For CoNiPd2Ge4 (Pm), where does the density hit 8.738 g/cm³, to within 0.006 g/cm³, as we vary the biaxial strain in the (001) plane? We find out with PBE in GPAW. We're limited here, because the only settings available for a run are -1.5, -1, -0.5 and 0 %.

Our opening run at 0 % yields 8.621 g/cm³. What we have so far is too low. Physics helps here: stretching a crystal usually lowers its density. Following that, the next setting is −1 %, and it gives 8.702 g/cm³. Following a straight line through the last two results lands us near −1.44 %. Running at the closest setting, −1.5 %, we get 8.742 g/cm³. That is close enough, and with three runs made the search is finished.